Calculations with LDA in CP2K are used to search 11 crystals with the antifluorite structure. The target is a formation energy of 0.94 eV/atom, with a tolerance of 0.05 eV/atom. One candidate is calculated at a time. Earlier calculations give the mean nearest-neighbour distance for every candidate. The following table lists them.

| candidate | mean nearest-neighbour distance (Å) |
|---|---|
| Ca2C | 2.662 |
| Hg2Ge | 2.818 |
| Mg2Cd | 2.872 |
| Si2Sn | 2.777 |
| Mg2Zn | 2.754 |
| Al2Ni | 2.406 |
| Mg2C | 2.336 |
| Cd2Ge | 2.782 |
| Cu2C | 2.115 |
| Ca2Ge | 3.065 |
| Zn2Ge | 2.542 |

Earlier results for crystals with the antifluorite structure show a pattern. Those with a larger mean nearest-neighbour distance mostly have a lower formation energy. This guides the choice of candidates.

The first candidate is Ca2C. Its formation energy comes out as 0.41 eV/atom. The value is too low. A smaller mean nearest-neighbour distance is called for, so Mg2C comes next (2.336 Å). The result is 0.61 eV/atom. Too low. We move to a smaller mean nearest-neighbour distance and select Cu2C, with 2.115 Å. There the value is 0.94 eV/atom. The search is complete after three runs. This is the crystal sought.